This section follows a search for the biaxial strain in the (0001) plane that gives AlBiO3 (R3c) a strain normal to the plane of 1.0 %, within 0.1 %, the strain normal to the plane being calculated with PBEsol in ABINIT. It should be kept in mind that the available settings are restricted to -2, -1, +1 and +2 %, and no calculation can be performed between or beyond them.

At -1 %, the starting point, the result is 0.5 %. It is known that a crystal that is stretched in a plane usually gets thinner across it. With the current value too low, this fixes the side on which the search must continue, and the run with -2 % returned 1.0 %. This lies within the tolerance, and the search ends here.